We searched 12 crystals with the cubic Laves structure for a lattice parameter a of 6.0632 Å (within 0.0600 Å). The lattice parameter a of each candidate was computed in turn with LDA in VASP 6.6.1.

The mean atomic mass is already known for every candidate and is listed below.

```
candidate  mean atomic mass (u)
LaMg2                      62.5
SrPd2                     100.2
HfV2                       93.5
LaRu2                     113.7
YRh2                       98.2
RbBi2                     167.8
HfZn2                     103.1
NaPt2                     137.7
YbRh2                     126.3
ScB2                       22.2
YPt2                      159.7
MgZn2                      51.7
```

For crystals with the cubic Laves structure, earlier results indicate that the lattice parameter a is mostly larger where the mean atomic mass is higher. We rely on this when choosing candidates.

For RbBi2, the first candidate, we obtain 9.4358 Å. This is too high, so we turn to a crystal with a lower mean atomic mass: ScB2, whose mean atomic mass is 22.2 u. It gives 6.0243 Å. This meets the target of 6.0632 Å within the tolerance, so the search ends with this crystal.